Question: at which biaxial strain in the (110) plane does the mean nearest-neighbour distance of GaIn3N4 (P-43m) reach 2.072 Å, within 0.001 Å? Calculations with PET-OMat-S+D3(BJ) in UPET 0.3.1 answer it. The set of possible settings is fixed. It consists of 0, +1.2, +2.4 and +3.6 %.

Start at 0 %. Result: 2.052 Å.

Because stretching a crystal usually moves its atoms apart and the current value is too low, the next setting to try is +2.4 %. This yields 2.071 Å. The result is close enough to the target 2.072 Å. No further run is needed.